Looking for the right band gap among crystals that contain potassium

We are looking for a crystal with a band gap of 6.341 eV, within 0.300 eV, among 12 crystals that contain potassium. The band gap of each candidate is calculated with r2SCAN in VASP, one by one. The crystal structures were relaxed beforehand with PBEsol, a different method from the one used for these values. Each candidate's mean atomic mass is known in advance, as the table shows:

```
candidate          mean atomic mass (u)
RbKNb2O6 (Amm2)                    40.6
KLiTa2O6 (C2)                      50.4
K3MoF6 (Fm-3m)                     32.7
K2TaNbO6 (Fm-3m)                   44.8
KScPb2O6 (Amm2)                    59.4
KSnSb (P6_3mc)                     93.2
K3NaS2O8 (P-3m1)                   23.7
KYF4 (R-3m)                        34.0
KMnFeAs2 (Cmme)                    59.9
KHS (Pmc2_1)                       24.1
KYZr2O6 (P4/mmm)                   40.6
KCaNbPbO6 (F-43m)                  47.5
```

The choice is guided by a pattern seen earlier in crystals that contain potassium. Those whose mean atomic mass is higher mostly have a smaller band gap.

First up is KHS, and its band gap is 3.467 eV. Since the value falls short, we look for a lower mean atomic mass and choose K3NaS2O8, with 23.7 u. Its result is 6.329 eV. This crystal fits the target of 6.341 eV, and the search ends here.